The question addressed here is at which biaxial strain in the (11-20) plane the mean nearest-neighbour distance of Zn2SiSnO6 (R3) equals 1.860 Å to within 0.001 Å. Calculations with LDA in SIESTA 5.4.2 are used to answer it. The available runs are restricted to the settings 0, +1, +2 and +3 %.

A first calculation at +2 % gives 1.864 Å. It is known that stretching a crystal usually moves its atoms apart. With the present value too high, the appropriate next setting is 0 %, and it gives 1.856 Å. The last two results, joined by a straight line, reach the target at roughly +1.0 %. At +1 %, the nearest available setting, the result is 1.860 Å. With this result the target of 1.860 Å is met within the tolerance, and the search ends.